Using VASP at the MS2 level, I search 11 crystals of two elements for a maximum zone-centre phonon frequency without LO shift of 199.39 cm⁻¹, with a tolerance of 20.00 cm⁻¹, calculating one candidate at a time. I start from the mean nearest-neighbour distance values of the candidates, known from earlier calculations and collected in the following table.

```
candidate             mean nearest-neighbour distance (Å)
Mg2Si (antifluorite)                                 2.73
ScAs (zinc blende)                                   2.65
LaTe (rock salt)                                     3.21
CaSe (rock salt)                                     2.97
SiGe (zinc blende)                                   2.41
MgB2 (P6/mmm)                                        2.01
ScN (rock salt)                                      2.25
SnO2 (rutile)                                        2.06
ScN (zinc blende)                                    2.12
MnAu (CsCl type)                                     2.76
GeSn (zinc blende)                                   2.65
```

I guide the selection by a trend seen in earlier results for crystals of two elements: a larger mean nearest-neighbour distance mostly comes with a lower maximum zone-centre phonon frequency without LO shift.

1. I start with GeSn, whose maximum zone-centre phonon frequency without LO shift comes out as 237.80 cm⁻¹.
2. With the result above the target, I move to Mg2Si, whose mean nearest-neighbour distance of 2.73 Å is larger. The calculation gives 285.01 cm⁻¹.
3. Mg2Si does not follow the rule of thumb, indicating that factors other than the mean nearest-neighbour distance also count. Since the value is too high, the next candidate should have a larger mean nearest-neighbour distance. I take CaSe (2.97 Å), which yields 173.77 cm⁻¹.
4. Since the value is too low, the next candidate should have a smaller mean nearest-neighbour distance. I take MnAu (2.76 Å), which yields 205.73 cm⁻¹.

The value agrees with 199.39 cm⁻¹ within the tolerance, so this crystal is the answer to the search.